Finding a crystal with a chosen effective electron mass among crystals of four elements

I look for an effective electron mass of 0.70 mₑ, within 0.02 mₑ, among 10 crystals of four elements. Each candidate is calculated separately with r2SCAN+rVV10 in VASP. Before computing the values, I relaxed the structures with PBE.

From previous calculations, the candidates have the following minimum direct gaps:

```
candidate,minimum direct gap (eV)
Mg2GeSnO6 (R3),3.8
ScAlGa2N4 (Pm),3.1
TiSnPb2O6 (Amm2),2.1
GaInCu2O4 (P-3m1),1.2
LaLuAl2O6 (I-42m),4.3
LaYAl2O6 (I-42m),4.2
ZrHfSnO6 (P3m1),3.5
NaLuTi2O6 (Amm2),3.3
Al2GaInSe6 (R3),0.6
KNa2SbI6 (P4/m),0.6
```

Earlier results for crystals of four elements show that those with a larger minimum direct gap mostly have a larger effective electron mass. I use this to choose candidates. KNa2SbI6 comes first. It gives 0.13 mₑ. That is below the target. Next is TiSnPb2O6, with a larger minimum direct gap of 2.1 eV. Result: 0.47 mₑ. Linear estimate: the target lies near a minimum direct gap of 3.1 eV. The closest remaining candidate is ScAlGa2N4 (3.1 eV), which gives 0.26 mₑ. ScAlGa2N4 went the wrong way, contrary to the rule of thumb. The minimum direct gap does not decide everything. The search goes on. LaLuAl2O6 follows, as its minimum direct gap of 4.3 eV is larger and the last result was too low. The result is 0.69 mₑ. That matches 0.70 mₑ, so the search ends here.